**Pressure required for a target mean nearest-neighbour distance in SnS2 (CdI2 type)**

The question addressed is at which pressure the mean nearest-neighbour distance of SnS2 (CdI2 type) comes to 2.536 Å, within 0.002 Å. It is answered with PET-MAD-S 1.6+D3(BJ) calculations in UPET. Only the settings 0, 1.5, 3, 4.5 and 6 GPa are available for runs.

The search is started at 4.5 GPa, where 2.543 Å is obtained. The value obtained so far is too high. Since pressure usually brings the atoms closer together, 6 GPa was run next, and 2.535 Å was obtained. The target of 2.536 Å is thereby met within the tolerance. No further runs are needed. Interpolated between the calculated points, the setting for exactly 2.536 Å is about 5.81 GPa.